Search over pressure for a chosen lattice parameter a of WMoS4 (C2/m)

I search for the pressure that gives WMoS4 (C2/m) a lattice parameter a of 23.094 Å (tolerance 0.050 Å), calculating with GFN1-xTB in tblite. The settings available to me are 0, 1.5, 3 and 6 GPa, and no others.

Starting point: 0 GPa, giving 23.671 Å.

The last result is too high, and pressure usually shortens the lattice parameters. I therefore chose 1.5 GPa as the next setting. Result: 23.354 Å.

A straight line through the last two runs reaches the target at about 2.7 GPa. The nearest available setting is 3 GPa, which gives 23.118 Å.

That is within the tolerance, so I stop here after three runs.

I list the runs above again in the table, in the order in which they were made.

```
pressure (GPa)   a (Å)
0               23.671
1.5             23.354
3               23.118
```